Among 13 crystals that contain barium, one with a Debye temperature of 365 K, within 10 K, is sought. Calculations use MACE-MPA-0 in MACE, one candidate per run. Earlier calculations give the volume per atom for each candidate:

```
candidate	volume per atom (Å³)
Ba3SrI4O2 (Cm)	36.20
BaLiPdH3 (P6_3/mmc)	14.77
BaSrCu6O8 (Immm)	14.79
BaPdSiGe2 (I4mm)	21.67
Ba4Zr2HfTiO12 (I4/mmm)	14.71
BaCaTa2O6 (P4/mmm)	13.54
Ba2GePbO6 (P4/mmm)	14.48
Ba2ZrRuO6 (C2/m)	14.67
BaSr2Nb3O9 (P-3m1)	13.81
BaNb2PbO6 (P4mm)	14.18
Ba3Zn3AsPTeO14 (P3)	15.37
Ba2LaTi3O8 (P4/mmm)	13.67
BaMgC2O6 (R-3m)	12.77
```

Among crystals that contain barium, a larger volume per atom has mostly gone with a lower Debye temperature in earlier results. The search uses this to choose candidates.

Candidate one, BaPdSiGe2, yields 263 K. To raise the value, BaSrCu6O8 (volume per atom 14.79 Å³, so smaller) is tried: 360 K. The result lies within the tolerance, so the search stops at this crystal.